Screening crystals of space group P1 for one particular bulk modulus

Which of 12 crystals of space group P1 has a bulk modulus of 165.29 GPa, within 5.00 GPa? The bulk modulus is calculated with SevenNet-0 in SevenNet, one candidate at a time. Previous work has computed the formation energy for each candidate. The table collects these values.

| candidate | formation energy (eV/atom) |
|---|---|
| Li4Mg2Sn2SeS7 | -1.04 |
| Sc2AlGa4InO12 | -2.37 |
| La3Y3TaNbO14 | -3.38 |
| Al3GaIn2P2N4 | -0.46 |
| Al3GaIn2N6 | -0.78 |
| Al10GaInP6N6 | -0.62 |
| Al4B4Sb2AsP5 | -0.13 |
| Ge3Se5O | -0.41 |
| SiGe3N4O2 | -0.87 |
| ZrHf3O8 | -3.54 |
| MgZn2CdO4 | -1.61 |
| ZrSi2GeN4O2 | -1.40 |

For crystals of space group P1, the formation energy and the bulk modulus tend to move in opposite directions. Earlier results show that a higher formation energy mostly means a lower bulk modulus. The search follows that hint.

1. The search opens with SiGe3N4O2. Its bulk modulus is 83.76 GPa.
2. That is too low, so the next candidate should have a lower formation energy. The choice is La3Y3TaNbO14, whose formation energy is -3.38 eV/atom. It gives 106.08 GPa.
3. The result falls short. We turn to a crystal with a lower formation energy: ZrHf3O8, at -3.54 eV/atom. Its result is 166.84 GPa.

This crystal matches 165.29 GPa closely enough. The search is over.